Which of 10 crystals of space group I-42m that contain oxygen has a volume per atom of 11.1 Å³, within 0.1 Å³? The volume per atom is calculated for one candidate at a time with MACE-MPA-0 in MACE.

For all candidates the mean atomic mass is known in advance.

```
candidate,mean atomic mass (u)
ZrTi3O8,30
Zr2HfSiO8,43
Zr3HfO8,48
RbYSn2O6,51
LaLuAl2O6,46
SrTiAl2O6,29
VAu3O4,88
KYSn2O6,46
CsYSn2O6,56
ZrTi2PbO6,49
```

Among crystals of space group I-42m that contain oxygen, those with a higher mean atomic mass mostly have a larger volume per atom. Earlier results show this. The search uses it.

1. The first calculation, for KYSn2O6, gives 13.2 Å³.
2. The result lies above the target. Next is SrTiAl2O6, with a lower mean atomic mass of 29 u. It gives 10.3 Å³.
3. A straight line through the last two results puts the target at a mean atomic mass of about 34 u. Of the candidates left, ZrTi3O8 is closest, at 30 u. It gives 10.8 Å³.
4. This is below the target. A candidate with a higher mean atomic mass is needed, and Zr2HfSiO8 (43 u) is chosen. It gives 11.0 Å³.

Its value meets the target of 11.1 Å³. This is the crystal that was looked for.